# AlGaO3 (R3c): setting the volume per atom by biaxial strain in the (0001) plane

We look for the biaxial strain in the (0001) plane that brings the volume per atom of AlGaO3 (R3c) to 9.29 Å³ (tolerance 0.03 Å³), calculating with PET-OMat-S in UPET. Runs are restricted to -1.2, 0, +1.2 and +2.4 %, and no other settings can be requested.

Starting at 0 %, the result is 9.38 Å³. So far the result is too high. It is known that stretching a crystal usually gives it more volume, so −1.2 % is the next setting to try. It gives 9.23 Å³. The closest result is 9.23 Å³ for −1.2 %, which is still outside the tolerance. Its neighbour setting gives a result on the other side of 9.29 Å³, so the target lies between −1.2 % and 0 %. A straight line through both results crosses the target at about −0.7 %.